At which biaxial strain in the (001) plane does Si2GeSn (P-4m2) attain a mean nearest-neighbour distance of 2.4635 Å, within 0.0020 Å? The question was addressed by a series of MS2 calculations in GPAW. Runs can be carried out at -2, -1, 0, +1 and +2 % and at no other settings.

Starting at +1 % gave 2.4842 Å. As the result is too high and stretching a crystal usually moves its atoms apart, the search was moved accordingly. With 0 %, 2.4733 Å was obtained. From a straight line through the last two points, the target is expected at approximately -0.9 %, so the nearest available setting, -1 %, was used next, giving 2.4627 Å. With this result inside the tolerance, the search was concluded after three runs.